The density of NbW3C4 (Imm2) is to reach 13.8 g/cm³ within 0.1 g/cm³. The biaxial strain in the (100) plane needed is found by calculations with MACE-MPA-0 in MACE. Only the settings -3, -1.5, 0, +1.5 and +3 % are available for runs.

Run 1 at 0 %: 13.6 g/cm³.
It is known that stretching a crystal usually lowers its density. With the value too low, this favours −1.5 %, which gives 13.8 g/cm³.
The search is complete after two runs, as this result lies within tolerance.